The question addressed is which shear strain between [010] and [100] brings the mean nearest-neighbour distance of Si5Ge6Sn (Pm) to 2.4320 Å, within 0.0004 Å. Answers are obtained from PBE calculations carried out in VASP 6.6.1. Calculations are available only at the following settings: 0, +1.8, +3.6 and +5.4 %.

The initial setting is 0 %. This gives 2.4339 Å.

The initial calculation was made at an extreme setting and produced a value above the target. This leaves only settings on one side, and the search proceeds to +3.6 %, for which the result is 2.4287 Å.

A linear estimate from the two latest runs gives approximately +1.3 %. The nearest available setting is +1.8 %, where the result is 2.4322 Å.

The target of 2.4320 Å is thereby met within the tolerance, and the search stops here.